Which of 14 crystals that contain titanium has a Young's modulus of 435.6 GPa, within 10.0 GPa? We calculate the Young's modulus for one candidate at a time, with PET-OMAD-S in UPET. Each candidate's formation energy is known from earlier calculations and is shown below.

```
candidate   structure  formation energy (eV/atom)
Ti2Ta2NbC5       Imm2                     -0.8227
TiAlCu2          P4mm                     -0.2079
HfTiRuN3         P3m1                     -1.1585
Ti2VCN2        I4/mmm                     -1.4663
TiMoN2           R-3m                     -1.1324
ZrHfTi2Si4       Pmmm                     -0.5730
TiNbAlC         P-6m2                     -0.6892
Zr2Ti2CN3         R3m                     -1.6874
ZrHfTi2Si8         Cm                     -0.6844
TiInCu2       Heusler                     -0.1515
TiAgIr2        P4/mmm                     -0.3115
Ti5Se3S            Cm                     -1.2156
TiTaRu2       Heusler                     -0.5386
TiTa2W3          P2/m                     -0.0324
```

Among crystals that contain titanium, a higher formation energy mostly goes with a lower Young's modulus, according to earlier results. This helps us choose.

Starting with TiInCu2, we get a Young's modulus of 117.4 GPa. That is too low, so the next crystal should have a lower formation energy: Ti2VCN2, with -1.4663 eV/atom. It gives 437.2 GPa. So this is the crystal we wanted, found after two runs.